**Searching crystals that contain nitrogen for a wanted mean nearest-neighbour distance**

Question for this entry: which of the 15 crystals that contain nitrogen reaches a mean nearest-neighbour distance of 2.3988 Å (within 0.0200 Å)? Each candidate gets its own r2SCAN calculation in the unnamed plane-wave code.

For each candidate I already have the mean atomic mass:

| candidate | structure | mean atomic mass (u) |
|---|---|---|
| B2SbN | P3m1 | 39 |
| In6PN5 | P31m | 66 |
| AlIn3As3N | P3m1 | 76 |
| TaMo3N4 | C2/m | 66 |
| Zr6C5N | C2/m | 52 |
| V3Al2MoN2 | P3m1 | 41 |
| Zr2TaSbN4 | P-6m2 | 68 |
| TaNb5N6 | P-62m | 61 |
| Sr4Bi2PN | Amm2 | 102 |
| FeN | zinc blende | 35 |
| Ni3N | P6_322 | 48 |
| TaVN2 | Cm | 65 |
| Hf3MoN4 | Pmn2_1 | 86 |
| MgScGaSnN4 | Pm | 39 |
| ZrTi2N3 | Immm | 38 |

From what I have seen before for crystals that contain nitrogen, the mean atomic mass and the mean nearest-neighbour distance tend to rise together. I pick candidates on that basis. First run: Ni3N, with a mean nearest-neighbour distance of 1.8646 Å. Too low. I moved to AlIn3As3N, whose mean atomic mass is higher (76 u), and got 2.4037 Å. Good enough: this crystal meets the target, and it took two runs.